**How to tune the lattice parameter c of AlB3PN3 (P3m1) through the pressure**

At which pressure does the lattice parameter c of AlB3PN3 (P3m1) reach 11.672 Å? We allow a tolerance of 0.004 Å and find the answer with GFN1-xTB calculations in tblite. To answer this, we work with a short list of settings: 0, 0.5, 1 and 1.5 GPa. No other settings can be used for the runs.

Our first calculation is at 0 GPa, and the result is 11.751 Å.

The value so far is too high. We know that pressure usually shortens the lattice parameters, so the next setting should lie on the side this points to. We try 0.5 GPa, which gives 11.725 Å.

The last two runs define a straight line, and that line reaches the target near 1.52 GPa. The closest setting on offer is 1.5 GPa. It gives 11.675 Å.

Because this is within the tolerance, the search is finished after three runs.

It helps to see all the runs side by side, so they are summarized below in the order in which they were done.

| pressure (GPa) | c (Å) |
|---|---|
| 0 | 11.751 |
| 0.5 | 11.725 |
| 1.5 | 11.675 |